## Target minimum direct gap of H4C9N2O (C2/m): search over the biaxial strain in the (010) plane

The biaxial strain in the (010) plane is varied until the minimum direct gap of H4C9N2O (C2/m) lies within 0.008 eV of 1.620 eV. The minimum direct gap is obtained with vdW-DF2 in SIESTA 5.4.2. Structure relaxation had been done separately with HSE06+D3. Only the settings -2, -1, 0, +1 and +2 % are available for calculation.

Starting at +2 %, the result is 1.735 eV.

At the starting setting, which lies at one end of the range, the value came out too high. All remaining candidates lie on one side of this setting. Of these, 0 % was run next. Its result is 1.661 eV.

A straight line through the last two runs reaches the target at about -1.1 %. The nearest available setting is -1 %, which gives 1.620 eV.

This is within the tolerance. The search is complete.